### Screening films with (010) faces that contain oxygen for a chosen work function

The task is to find, among 10 films with (010) faces that contain oxygen, a crystal with a work function of 6.2 eV, give or take 0.1 eV. We compute the candidates one by one with PBEsol in Quantum ESPRESSO. For each candidate, the mean nearest-neighbour distance is known from earlier calculations:

\begin{tabular}{lrrr}
\hline
candidate & crystal structure & film & mean nearest-neighbour distance (Å) \\
\hline
TiIrO4(010) & P2\_1/c & 4.8 Å & 1.8681 \\
Ir3Ru3S2O10(010) & – & 10 Å, S at the surface & 1.9663 \\
IrWO4(010) & Cmmm & 13.4 Å & 1.9563 \\
HfWO4(010) & Cmmm & 13.9 Å & 1.9961 \\
TiVO4(010) & Cmmm & 9.8 Å & 1.8744 \\
CdCu2SnO4(010) & C2/m & 4.9 Å & 1.8829 \\
HfTiW2O8(010) & Cmmm & 10.3 Å & 1.9566 \\
Ag3O4(010) & P2\_1/c & 4.6 Å & 1.9929 \\
TiO(010) & C2/m & 4.1 Å & 2.0182 \\
Ti2SO(010) & Imm2 & 6.1 Å & 2.0781 \\
\hline
\end{tabular}

Earlier results show a trend for films with (010) faces that contain oxygen. A larger mean nearest-neighbour distance usually comes with a smaller work function. We choose candidates with this in mind.

First candidate: Ti2SO(010), with 3.6 eV. Since the result is too low, the next candidate has a smaller mean nearest-neighbour distance: IrWO4(010), at 1.9563 Å, giving 4.9 eV. Too low. Next is CdCu2SnO4(010), whose mean nearest-neighbour distance is smaller, at 1.8829 Å. The result is 4.9 eV. The value is below the target. We move to a smaller mean nearest-neighbour distance and try TiIrO4(010) (1.8681 Å), which gives 6.2 eV. This crystal fits, and the search is done after four runs.